At which biaxial strain in the (0001) plane does the density of ZrHfSnS6 (P3m1) come to 5.04 g/cm³, within 0.01 g/cm³? This question is addressed by PBE+D3(BJ) calculations performed with VASP. No settings other than -2, -1, 0, +1 and +2 % were included in the calculations.

The first calculation, at 0 %, gives 4.88 g/cm³.
The present value is too low. Because stretching a crystal usually lowers its density, the appropriate next setting is -1 %, and this yields 4.96 g/cm³.
The last two runs, joined by a straight line, indicate a setting of about -2.0 %. The nearest available choice is -2 %, returning 5.04 g/cm³.
This value meets the target within the tolerance, and no further calculations are required.